# Target mean nearest-neighbour distance for BaAl2PbO6 (R32): search over pressure

For BaAl2PbO6 (R32), the pressure giving a mean nearest-neighbour distance of 1.9941 Å within 0.0020 Å is located by calculations with PET-OMAD-S in UPET. Runs can be performed at 0, 3, 6 and 12 GPa, and at no other setting.

Run 1 is made at 0 GPa and gives 2.0161 Å. It is known that pressure usually brings the atoms closer together. As the value was too high, the search moved to 3 GPa, and the result was 2.0052 Å. The linear estimate from the last two runs is about 6.1 GPa. The run is made at 6 GPa, the nearest available setting, and gives 1.9950 Å. This is within the tolerance, and the search was stopped after three runs.

Table of all runs, listed in the order in which they were carried out:

| pressure (GPa) | mean nearest-neighbour distance (Å) |
|---|---|
| 0 | 2.0161 |
| 3 | 2.0052 |
| 6 | 1.9950 |